Computational screening of films with (010) faces that contain nitrogen by band gap

Which of 12 films with (010) faces that contain nitrogen has a band gap of 1.41 eV, within 0.06 eV? We calculate band gap for one candidate at a time, at the PBEsol level with Quantum ESPRESSO 7.5. The table below lists the mean nearest-neighbour distance of each candidate, known from earlier calculations.

| candidate | crystal structure | film | mean nearest-neighbour distance (Å) |
|---|---|---|---|
| Na3PN2O6(010) | Imm2 | 5.2 Å | 1.601 |
| Y2Sc2AlPN4(010) | Imm2 | 9.1 Å | 2.174 |
| GaIn3N4(010) | Cm | 8.6 Å | 2.013 |
| ZrTi2N3(010) | Immm | 4.4 Å | 2.089 |
| Ti4CN3(010) | C2/m | 7.5 Å | 2.022 |
| Y2AlGaN4(010) | Cm | 8.7 Å | 1.961 |
| B4PN3(010) | Cm | 4.1 Å | 1.541 |
| Sc3InN4(010) | C2/m | 6.4 Å | 2.076 |
| CaLiN(010) | Pnma | 7.3 Å | 2.056 |
| Y2Sc2InN5(010) | Immm | 7.0 Å | 2.255 |
| Sc3AlN4(010) | C2/m | 4.6 Å | 2.012 |
| Ti3CN2(010) | Immm | 6.3 Å | 2.058 |

Earlier results for films with (010) faces that contain nitrogen indicate that those with a larger mean nearest-neighbour distance mostly have a smaller band gap, which is used to guide the search.

1. First in line is Y2Sc2AlPN4(010), with a band gap of 0.00 eV.
2. Next is Na3PN2O6(010), whose mean nearest-neighbour distance of 1.601 Å is smaller. Its result is 2.41 eV.
3. Next is Y2AlGaN4(010), whose mean nearest-neighbour distance of 1.961 Å is larger. Its result is 1.44 eV.

Since this agrees with the target of 1.41 eV, the search ends with this crystal.